Search over biaxial strain in the (110) plane for a target density of Ni2B (I4/mcm)

For Ni2B (I4/mcm), the biaxial strain in the (110) plane is varied until the density is within 0.01 g/cm³ of 7.92 g/cm³. All runs use PET-OMat-S in UPET 0.3.1. Runs exist for -1, 0, +1 and +2 % only. Other settings are not covered.

The search starts at 0 %, which gives 8.12 g/cm³. +2 % is chosen next. The value so far is too high, and stretching a crystal usually lowers its density. The run with +2 % gives 7.93 g/cm³. The result matches 7.92 g/cm³ within the tolerance. The search ends after two runs.